Among 10 films with (010) faces that contain sulfur, we look for one with an electron affinity of 3.717 eV ± 0.090 eV. Candidates are calculated one by one with r2SCAN in GPAW 26.7.0.

Each candidate's band gap, as found in earlier calculations, is given in the table.

```
candidate       crystal structure    film  band gap (eV)
CuAgS(010)                   Pnma   5.9 Å           1.74
TlBS3(010)                 P2_1/c   5.9 Å           2.46
Cd3Se2S(010)               Cmc2_1   7.4 Å           1.80
MgCd2S3(010)                 Imm2  12.2 Å           2.47
Tl3AsSe2S(010)                 Cm   9.6 Å           1.60
Pb4Te2SeS(010)               C2/m  11.0 Å           0.45
HfTiS4(010)                    Pc  18.6 Å           0.88
Cd5Se2S3(010)                  Cm   4.2 Å           2.37
BaCSNCl(010)               P2_1/m   4.6 Å           4.64
KCSN(010)                    Pbcm   9.9 Å           4.71
```

For films with (010) faces that contain sulfur, a larger band gap has mostly gone with a smaller electron affinity in earlier results, and the choice follows this.

TlBS3(010) is calculated first and gives 2.489 eV. Too low, so next a crystal with a smaller band gap: HfTiS4(010), at 0.88 eV. It gives 5.355 eV. A linear estimate puts the target at a band gap of about 1.78 eV. Cd3Se2S(010), at 1.80 eV, is the nearest remaining candidate and gives 4.229 eV. By a straight line through the last two points, the target lies near a band gap of 2.22 eV. Cd5Se2S3(010), with 2.37 eV, comes closest and gives 3.736 eV. This matches the target of 3.717 eV, so this crystal is the one sought. The search ends after four runs.